### How biaxial strain in the (0001) plane controls the volume per atom of Al2Cu (CdI2 type)

For Al2Cu (CdI2 type), the volume per atom depends on biaxial strain in the (0001) plane. Which value gives 15.196 Å³, within 0.030 Å³? CHGNet 0.3.0 calculations in the chgnet package decide. Only a limited set of settings is available. It consists of -1.2, 0, +1.2 and +2.4 %.

The search begins at -1.2 %, with a result of 14.610 Å³. Here the result is too low. It is known that stretching a crystal usually gives it more volume. Following this, we try 0 %. It yields 14.760 Å³. Still short of the target. Going further, to +1.2 %, gives 14.959 Å³. A straight line through the last two runs reaches the target near +2.6 %. The closest available setting is +2.4 %. It gives 15.188 Å³. It meets the tolerance. In total the search took four runs.